# Choosing the biaxial strain in the (110) plane that gives ZrTi2CN2 (I4/mmm) a target mean nearest-neighbour distance

Here is a search problem. For ZrTi2CN2 (I4/mmm), at which biaxial strain in the (110) plane does the mean nearest-neighbour distance come to 2.076 Å within 0.005 Å? The runs use PBEsol in VASP. For this exercise, a calculation can be done at -4.5, -3, -1.5 and 0 %, but not in between or beyond these values.

The first run, at 0 %, gives 2.105 Å. With the result too high, we use a piece of physics: stretching a crystal usually moves its atoms apart. That puts the next setting at −3 %, and the calculation gives 2.044 Å.

Drawing a straight line through the last two points, we expect the target near −1.4 %. We run the closest setting, −1.5 %, and get 2.075 Å. The result falls within the tolerance, so the search is finished after three runs.

To keep track of the steps, the following table gives each run in turn, starting with the first.

| strain (%) | mean nearest-neighbour distance (Å) |
|---|---|
| 0 | 2.105 |
| −3 | 2.044 |
| −1.5 | 2.075 |